# Search for a target refractive index among crystals of two elements

Calculations with PBE in VASP are used to find which of 12 crystals of two elements has a refractive index of 1.75 to within 0.02, treating one candidate at a time.

Values of the band gap from earlier calculations are available for all candidates and are collected below.

```json
[
  {"candidate": "CO2 (P6_322)", "band gap (eV)": 5.5},
  {"candidate": "MgS (P6_3mc)", "band gap (eV)": 3.4},
  {"candidate": "HfO2 (P4_2/mnm)", "band gap (eV)": 3.9},
  {"candidate": "LiC (Immm)", "band gap (eV)": 3.3},
  {"candidate": "NaI (rock salt)", "band gap (eV)": 3.6},
  {"candidate": "MgSe (wurtzite)", "band gap (eV)": 2.6},
  {"candidate": "SrH2 (fluorite)", "band gap (eV)": 0.9},
  {"candidate": "Na2Te (antifluorite)", "band gap (eV)": 2.0},
  {"candidate": "LiBr (rock salt)", "band gap (eV)": 4.9},
  {"candidate": "ZnS (R3m)", "band gap (eV)": 2.0},
  {"candidate": "K2Te (antifluorite)", "band gap (eV)": 2.1},
  {"candidate": "KF (rock salt)", "band gap (eV)": 5.9}
]
```

The choice of the next candidate is guided by earlier results for crystals of two elements, in which a larger band gap is mostly accompanied by a lower refractive index.

Beginning with LiC, the calculation yields a refractive index of 1.82. Because the result lies above the target, the choice falls on a crystal with a larger band gap, namely NaI (3.6 eV). The calculated value is 1.82. To bring the result down, a candidate with a larger band gap is needed. The next calculation is for HfO2, with a band gap of 3.9 eV, and gives 2.16. Against the expected tendency, HfO2 takes the result further from the target. The band gap evidently does not determine the outcome alone, and the search goes on. Since the value exceeds the target, the next candidate should have a larger band gap. The calculation for KF, whose band gap is 5.9 eV, gives 1.40. The straight line defined by the two most recent results reaches the target at a band gap near 5.0 eV. Accordingly, LiBr is calculated next, its band gap of 4.9 eV being the closest among those left. The result is 1.85. On a linear estimate from the last two results, the target corresponds to a band gap of about 5.1 eV. The nearest remaining candidate is CO2, with 5.5 eV. It gives 1.75. The crystal thus meets the target of 1.75, and the search concludes.